# Finding the pressure that sets the lattice parameter a of PbS (rock salt)

The goal is a lattice parameter a of 6.02 Å for PbS (rock salt), within 0.01 Å. We vary the pressure and calculate with LAK in VASP 6.6.1. Calculations are available only at 0, 1.5, 3 and 4.5 GPa.

The search begins at 0 GPa, with a result of 6.08 Å. Because pressure usually shortens the lattice parameters, a result that is too high points to 1.5 GPa. That setting gives 6.03 Å. It matches the target of 6.02 Å within the tolerance. No further runs are needed.